Screening crystals that contain antimony for a target volume per atom

The aim is to find, among 9 crystals that contain antimony, a crystal whose volume per atom is 13.30 Å³ to within 0.60 Å³. Candidates are calculated one after another using PET-OMat-S in UPET.

For all candidates, the mean atomic mass is available in advance, as follows.

```
candidate,mean atomic mass (u)
Ga3In2Sb4P (R3m),95.68
Al3In2Sb5 (R3m),91.94
AlGa2Sb3 (Pm),88.62
AlGaInSb3 (Pmm2),96.13
GaNi4Sn2Sb (I4/mmm),82.96
AlGaInSb3 (Cm),96.13
B3SbP2 (Imm2),36.02
LiLa2NiSb4 (P-4m2),103.81
Sr3SbN (Pm-3m),79.73
```

Previous calculations on crystals that contain antimony show that a larger volume per atom is mostly found together with a higher mean atomic mass. The next candidate is chosen with this in mind.

The first candidate is Al3In2Sb5, with a volume per atom of 32.65 Å³. Being too high, the last result points to a lower mean atomic mass. B3SbP2, with 36.02 u, is calculated next and gives 13.64 Å³. This is the crystal that was sought, and the search ends here.